Suppose we need the volume per atom of Si3Ge2O10 (C2) to be 21.644 Å³, within 0.040 Å³. We find the biaxial strain in the (001) plane that achieves this by calculating with PBE in Quantum ESPRESSO 7.5 at one setting after another. Keep in mind that the search is limited to the settings -0.5, 0, +0.5 and +1 %, because runs can only be carried out at these.

The first run, at 0 %, gives 21.921 Å³. The result so far is too high. Since stretching a crystal usually gives it more volume, the next setting should lie on the side that corrects this, so we ran -0.5 %, which gave 21.617 Å³. This result meets the target within the tolerance, so we stopped the search at this point. For exactly 21.644 Å³, interpolation between the runs points to roughly -0.456 %.